# Crystals that contain aluminium screened by band gap

This search looks among 15 crystals that contain aluminium for a band gap of 2.7 eV within 0.2 eV. Candidates are taken one by one, and each is calculated with HSEsol in VASP. The atomic positions and cell shapes had already been relaxed with PBE, not with the method used for these calculations.

The mean atomic mass of each candidate is already known and is listed below.

```
candidate     structure  mean atomic mass (u)
AlGa5N6              R3                 38.30
YScAlN3            P3m1                 33.81
Al4AsP3      I2_12_12_1                 34.47
Y3AlO6               R3                 38.97
Al2InAs3           Imm2                 65.59
Al3In3Sb4P2          Cm                 81.20
AlSb           wurtzite                 74.37
ScAl2N3              Cm                 23.49
AlIn5Sb4As2        P3m1                103.16
Al2CO             P-6m2                 20.49
LaLuAl2O6         I-42m                 46.38
GaAlSb2           P-4m2                 85.06
ScAlO3              R-3                 23.99
Sc4AlN5            R-3m                 27.68
AlIn3As4          P-43m                 83.89
```

Among crystals that contain aluminium, a higher mean atomic mass has mostly gone with a smaller band gap in earlier results. This guides which candidate to try next.

First, GaAlSb2 is calculated, with a result of 1.0 eV.

Because the last result is too low, the next choice is Al2InAs3, a crystal with a lower mean atomic mass (65.59 u). It gives 1.6 eV.

We next take Sc4AlN5, whose mean atomic mass of 27.68 u is closest to the linear estimate of 29.90 u from the last two results. It gives 0.9 eV.

With Sc4AlN5, the result moved the wrong way. The rule of thumb is only a rough guide, and the mean atomic mass is not all that matters. We carry on. Since the result is below the target, the next candidate should have a lower mean atomic mass. We choose Al2CO (20.49 u), which gives 2.8 eV.

This crystal therefore meets the target of 2.7 eV, and the search is complete.